## Target density of LaAlO3 (R-3c): search over biaxial strain in the (0001) plane

Sought: the biaxial strain in the (0001) plane at which LaAlO3 (R-3c) has a density of 6.637 g/cm³, within 0.010 g/cm³. Calculated with LDA in VASP 6.6.1. Runs are possible only at the following settings: 0, +1, +2 and +3 %.

Starting at 0 % gives 6.741 g/cm³. The value so far is too high. Since stretching a crystal usually lowers its density, the next run uses +1 %, which gives 6.640 g/cm³. This meets the target within the tolerance. The search ends after two runs.